Screening crystals that contain zirconium for a crystal with a given Young's modulus

Target: a Young's modulus of 242 GPa, with a tolerance of 10 GPa. Candidates: 15 crystals that contain zirconium. Each is calculated in turn with PET-MAD-S 1.6 in UPET. The candidates and their mean nearest-neighbour distance, as found in earlier calculations, are these:

<table>
<tr><th>candidate</th><th>structure</th><th>mean nearest-neighbour distance (Å)</th></tr>
<tr><td>Zr4Hf3N7</td><td>C2/m</td><td>2.2604</td></tr>
<tr><td>Zr2AlP</td><td>Pmn2_1</td><td>2.5943</td></tr>
<tr><td>BaZrO3</td><td>cubic perovskite</td><td>2.2752</td></tr>
<tr><td>ZrTi2WC4</td><td>I-4m2</td><td>2.1879</td></tr>
<tr><td>ZrHfTi2N4</td><td>R-3m</td><td>2.1825</td></tr>
<tr><td>Zr2NbV2Re</td><td>C2/m</td><td>2.7721</td></tr>
<tr><td>ZrNb4C2N3</td><td>R-3m</td><td>2.2083</td></tr>
<tr><td>Zr2RuSi</td><td>P6_3/mmc</td><td>2.7131</td></tr>
<tr><td>Zr2GeSn2C3</td><td>Cmm2</td><td>2.2583</td></tr>
<tr><td>Zr5C2N3</td><td>R-3m</td><td>2.3069</td></tr>
<tr><td>ZrAs</td><td>rock salt</td><td>2.7330</td></tr>
<tr><td>Zr2SeC</td><td>R-3m</td><td>2.4539</td></tr>
<tr><td>Li2ZrWO6</td><td>R3</td><td>1.9426</td></tr>
<tr><td>ZrHf2C2N</td><td>I4mm</td><td>2.2944</td></tr>
<tr><td>Zr2TiIn</td><td>P4/mmm</td><td>3.0699</td></tr>
</table>

The choice is guided by earlier results for crystals that contain zirconium, where a larger mean nearest-neighbour distance mostly went along with a lower Young's modulus. Candidate one: Zr4Hf3N7. Result: 330 GPa. The last value is too high. A larger mean nearest-neighbour distance points to Zr2SeC, at 2.4539 Å, which gives 242 GPa. This crystal meets the target, and the search ends after two runs.